**Determination of the strain along [100] under uniaxial stress at which Ge8TeSe5S2 (Pm) attains a specified band gap**

At which strain along [100] under uniaxial stress does the band gap of Ge8TeSe5S2 (Pm) come to 0.852 eV, to within 0.009 eV? This is answered here by r2SCAN calculations using VASP 6.6.1. Structural relaxation was carried out in advance with rev-vdW-DF2. The available settings are restricted to -2, -1, 0, +1 and +2 %.

The initial run is carried out at 0 % and gives 0.798 eV.

The value is below the target, and the direction of change is not yet known, so +2 % is tried next. It gives 0.897 eV.

On a straight line through the last two results the target lies near +1.1 %. This is approximated by +1 %, which gives 0.846 eV.

With this result inside the tolerance, the search is complete after three runs.